InN (wurtzite): finding the pressure that gives a chosen minimum direct gap

The aim here is to find the pressure that gives InN (wurtzite) a minimum direct gap of 0.747 eV, within 0.020 eV. I ran the calculations with HSE06+D3(BJ) in VASP. All structures come from an earlier relaxation with PBEsol, and I used them as they were. The available settings are 0, 5, 10, 15 and 20 GPa. No runs are possible between or beyond these values.

The search began at 5 GPa, with a result of 0.892 eV. The result lies above the target, but one run says nothing about the direction, so I added a run at 15 GPa. That gave 1.108 eV. Following a straight line through the last two runs leads to about -1.7 GPa. The nearest available setting, 0 GPa, gave 0.755 eV. Since this lies within the tolerance, no further runs were needed. The search took three runs in total.